The pressure at which the mean nearest-neighbour distance of BaO (rock salt) reaches 2.7337 Å within 0.0040 Å is sought. It is determined by AFQMC calculations with the unnamed plane-wave code. Calculations can be carried out only at 0, 2, 4 and 8 GPa.

The calculation at 0 GPa yields 2.7675 Å. It is known that pressure usually brings the atoms closer together. With the current value too high, 4 GPa was therefore chosen next, and 2.7252 Å was obtained.

Between 0 GPa and 4 GPa the target is crossed. At 2 GPa, which lies in between, 2.7442 Å is obtained. No setting meets the target. The target of 2.7337 Å lies between the results for the neighbouring settings 2 GPa and 4 GPa, but neither result is within the tolerance. The closest is 4 GPa, with 2.7252 Å. A straight-line interpolation between the two reaches the target at about 3.1 GPa.